# The volume per atom of crystals that contain hafnium and the search for a given value

Among 13 crystals that contain hafnium, I looked for one with a volume per atom of 17.0 Å³, within 0.3 Å³, calculating the volume per atom with HISS in the unnamed code for one candidate at a time. The known values of mean atomic mass for the candidates are these:

| candidate | structure | mean atomic mass (u) |
|---|---|---|
| HfTa2SiC4 | P3m1 | 77.06 |
| HfTi2C3 | Immm | 51.71 |
| Hf3TaSiGe | Aem2 | 136.19 |
| MgHfN2 | P3m1 | 57.70 |
| HfMoSi | P-62m | 100.84 |
| Hf4C3O | Cmmm | 95.75 |
| HfVSn2O8 | Immm | 49.57 |
| HfS | NiAs type | 105.28 |
| HfGeSe4 | I4_1/a | 94.50 |
| Hf2TaN | Cmmm | 137.98 |
| HfTaSi | Fmmm | 129.17 |
| HfZn2SiO6 | R3 | 43.33 |
| Hf3AlN | Cmcm | 115.29 |

Among crystals that contain hafnium, a higher mean atomic mass has mostly gone together with a larger volume per atom in earlier results, and this guided the search.

I began with Hf3AlN, whose volume per atom came out as 16.6 Å³. The result being too low, the next candidate was HfTaSi, which has a higher mean atomic mass (129.17 u). It gave 17.0 Å³. The search can stop here, as this crystal matches the target value, 17.0 Å³.